Search for a target mean nearest-neighbour distance among crystals that contain yttrium

To find which of 13 crystals that contain yttrium had a mean nearest-neighbour distance of 2.813 Å (tolerance 0.040 Å), I calculated the mean nearest-neighbour distance candidate by candidate using UPET 0.3.1 with PET-OMat-S.

I already had the mean atomic mass for all candidates:

| candidate | mean atomic mass (u) |
|---|---|
| Y2Sc3N5 (C2/m) | 38 |
| YScSi (I4/mmm) | 54 |
| YAlO3 (Pnma) | 33 |
| YPt (Pnma) | 142 |
| YNbPd (I4mm) | 96 |
| YZr2Hf (Pmm2) | 112 |
| Y2MgSe4 (P-6m2) | 74 |
| YSc2AlN4 (Cmmm) | 33 |
| Y5Ru2 (C2/c) | 92 |
| YAlIn2N4 (Pm) | 50 |
| NaYBr2Cl2 (R3m) | 57 |
| SrYCoO4 (Cmmm) | 43 |
| YSc2BN4 (Pmmm) | 31 |

In earlier results for crystals that contain yttrium, the mean nearest-neighbour distance was mostly larger when the mean atomic mass was higher, which I used to pick the next candidate.

The first candidate was YPt, and its mean nearest-neighbour distance came out as 2.890 Å. Too high, so I moved to a lower mean atomic mass and tried YZr2Hf, whose mean atomic mass is 112 u. The result was 3.198 Å. The step to YZr2Hf led away from the target, against expectation, so the mean atomic mass did not tell the whole story. The search continued. Since the value was too high, I went for Y2MgSe4, with a lower mean atomic mass of 74 u. It came out at 2.659 Å. A linear estimate from the previous two results put the target at a mean atomic mass near 85 u. Next was Y5Ru2, whose mean atomic mass of 92 u was the closest left, and it came out at 2.792 Å. That matched the target of 2.813 Å within the tolerance, which made this crystal the answer.